This section searches for the strain along [0001] under uniaxial stress that brings the minimum direct gap of AlGaInP3 (P3m1) to 1.850 eV, within 0.005 eV. All runs use G0W0@PBE in ABINIT 10.8.3. The crystal structures come from an earlier relaxation with PBEsol. We can only run the calculations at 0, +0.8, +1.6 and +2.4 %.

At +1.6 %, our first run yields 1.800 eV.

This is too low, and one run does not show which way to move, so we make a second run at +2.4 %. It gives 1.754 eV.

A straight line through the last two runs reaches the target at about +0.73 %. The nearest available setting is +0.8 %, which gives 1.831 eV.

The last change helps but falls short, so the next run goes further, to 0 %. It yields 1.848 eV.

This meets the target of 1.850 eV within the tolerance, and the search finishes after four runs.